We look for the pressure that brings the lattice parameter c of LaLuMgO4 (I4mm) to 11.976 Å, within 0.006 Å, using MACE-MPA-0 calculations in MACE. Each candidate setting must come from this list: 0, 1.5, 3, 4.5 and 6 GPa.

Starting at 0 GPa, we get 12.024 Å. The value so far is too high. Since pressure usually shortens the lattice parameters, the next run moves to 3 GPa, which gives 11.964 Å. With 0 GPa and 3 GPa on either side of the target, we choose 1.5 GPa between them and obtain 11.993 Å. The target of 11.976 Å lies between the results for 1.5 GPa and 3 GPa, two neighbouring settings, yet neither result falls within the tolerance. The closer one is 3 GPa, with 11.964 Å. A straight line between the two results reaches the target at about 2.4 GPa.

The table that follows brings the runs together in the order in which we performed them.

| pressure (GPa) | c (Å) |
|---|---|
| 0 | 12.024 |
| 3 | 11.964 |
| 1.5 | 11.993 |